# A screen of crystals that contain indium for a chosen density

Among 10 crystals that contain indium, we searched for one with a density of 4.9 g/cm³, within 0.1 g/cm³, calculating the density with GFN1-xTB in tblite 0.8.0 for one candidate at a time. The table below gives the known mean atomic mass of each candidate.

| candidate | mean atomic mass (u) |
|---|---|
| Al2GaIn2P5 (C2) | 51 |
| In6As5P (Pm) | 91 |
| Al3InAs2P2 (Amm2) | 51 |
| Al3InP4 (Pm) | 40 |
| Ga2InP3 (P6_3mc) | 58 |
| Al4InAs4N (R3m) | 54 |
| InMo6S8 (R-3) | 63 |
| AlGaInP3 (C222_1) | 51 |
| AlGaInP3 (Imm2) | 51 |
| AlInAsP (P3m1) | 62 |

Among crystals that contain indium, a higher mean atomic mass had mostly gone with a higher density in earlier results, and this was used to select the next candidate.

The first candidate was Al3InAs2P2, with a calculated density of 3.7 g/cm³. Since the value fell short of the target, the next candidate was chosen with a higher mean atomic mass. The calculation for InMo6S8 (63 u) yielded 5.8 g/cm³. From a straight line through the two latest results, the target was expected near a mean atomic mass of 58 u. We therefore calculated Ga2InP3, with 58 u, and obtained 4.1 g/cm³. A linear estimate from the last two results indicated a mean atomic mass of about 60 u. The nearest remaining candidate, AlInAsP (62 u), yielded 4.4 g/cm³. The search terminated after four runs without identifying the wanted crystal. Its mean atomic mass was constrained by the results and the guiding rule to lie between 62 u and 63 u, yet the untried candidates all lay outside this range. The result closest to it was 4.4 g/cm³, obtained for AlInAsP.